We seek the biaxial strain in the plane normal to [001] at which the band gap of GaN (zinc blende) reaches 1.49 eV within 0.02 eV, using calculations with PBE in the unnamed code. Computations were restricted to -3, -2.5, -2, -1.5, -1, -0.5, 0, +0.5, +1, +2, +2.5 and +3 %.

The first run, at -0.5 %, gives 1.56 eV. This exceeds the target, and a single point does not show which way to move. A run at +0.5 % gives 1.48 eV. The target of 1.49 eV is thus met within tolerance, after two runs. By interpolation, the value would be exactly 1.49 eV at about +0.375 %.